# Searching among crystals that contain sulfur for a prescribed shear modulus

Among 12 crystals that contain sulfur, we look for one whose shear modulus comes to 37.9 GPa within 0.9 GPa, calculating the shear modulus with PET-OMAD-S in UPET for one candidate after another. For each of the candidates, the volume per atom has been determined in previous calculations. The values are as follows.

\begin{tabular}{lr}
\hline
candidate & volume per atom (Å³) \\
\hline
ZnCd6S7 (Cm) & 23.86 \\
ScS (NiAs type) & 17.37 \\
HfTiS4 (Pc) & 18.48 \\
CuAgAs2S2 (Pmn2\_1) & 20.72 \\
NaLiS (P4/nmm) & 17.25 \\
Mg2AlIn3S8 (R-3m) & 21.32 \\
Mg4TeSe2S (P3m1) & 26.82 \\
Cd5SeS4 (Cm) & 25.37 \\
MgCd3Te2S2 (R3m) & 28.81 \\
Ge6SeS5 (P-3m1) & 19.43 \\
Cd2TeS (R-3m) & 23.24 \\
SrCa4S5 (R-3m) & 23.15 \\
\hline
\end{tabular}

Earlier results for crystals that contain sulfur show that those with a larger volume per atom mostly have a lower shear modulus. This guides the choice among the candidates.

1. The first candidate is Cd2TeS, whose shear modulus comes out as 23.1 GPa.
2. This is too low, so a crystal with a smaller volume per atom comes next: HfTiS4, whose volume per atom is 18.48 Å³. It gives 37.6 GPa.

The value lies within the tolerance, so this is the crystal the search was meant to find.